### What strain along [0001] under uniaxial stress gives Ge3Sn (R3m) the uniaxial stress we want?

The aim is to find the strain along [0001] under uniaxial stress that gives Ge3Sn (R3m) a uniaxial stress of −1.6 GPa, within 0.2 GPa. This is worked out with a series of calculations using PBE in VASP 6.6.1. Runs are possible at -2, -1, +1 and +2 %, and at no other settings.

To begin with, a run at −2 % gives −2.0 GPa. With the current value too low, we can use a simple physical fact. More stretching needs more tensile stress. Following this, the search moves to +1 % and obtains 1.0 GPa. With the target caught between −2 % and +1 %, −1 % is the natural next step. It gives −1.0 GPa. Neither −2 % nor −1 % works. These neighbouring settings give results on either side of the target of −1.6 GPa, but both fall outside the tolerance. The best we can do is −2 %, which gives −2.0 GPa, while a straight line between the two results crosses the target at about −1.6 %.